For AlBPN (P3m1), find the thickness of a film with (11-20) faces that gives a band gap of 1.492 eV, within 0.020 eV. Method PBE, program VASP 6.6.1. Choice of setting is restricted to 6.3, 7.9, 9.5 and 11.1 Å.

The first setting, 6.3 Å, gives 1.898 eV. Too high at the first run, which used the outermost setting. The next run therefore uses 9.5 Å and gives 1.596 eV. Not yet there, so further on to 11.1 Å: 1.504 eV. This is within tolerance, and the search ends after three runs.